### Lattice parameter c of Al2Cu (I4/mcm) as a function of share of Al replaced by Sn

This entry determines the share of Al replaced by Sn at which Al2Cu (I4/mcm) attains a lattice parameter c of 5.5687 Å, within a tolerance of 0.0300 Å. The calculations use r2SCAN+SOC and were run in the unnamed plane-wave code. Only the settings 0, 25, 50, 75 and 100 % are accessible to calculation.

At 75 %, the starting point, the result is 5.4753 Å. The result lies below the target. To establish which way to move, a second run is made at 100 %, yielding 5.5605 Å. This value lies within the tolerance, so no further runs are needed.